**Finding the biaxial strain in the (100) plane at which Hf2Ge (I4/mcm) reaches a target density**

At which biaxial strain in the (100) plane does the density of Hf2Ge (I4/mcm) come to 12.71 g/cm³, within 0.04 g/cm³? This was determined from r2SCAN calculations in VASP. Within this study, runs can be made at -1.5, 0, +1.5 and +3 % and at no other setting.

Our initial setting of +1.5 % gives 12.20 g/cm³.

At this stage the result was too low. It is known that stretching a crystal usually lowers its density, so -1.5 % was chosen next, giving 12.72 g/cm³.

Since this result is within the tolerance, no further runs were needed. In total, the search took two runs.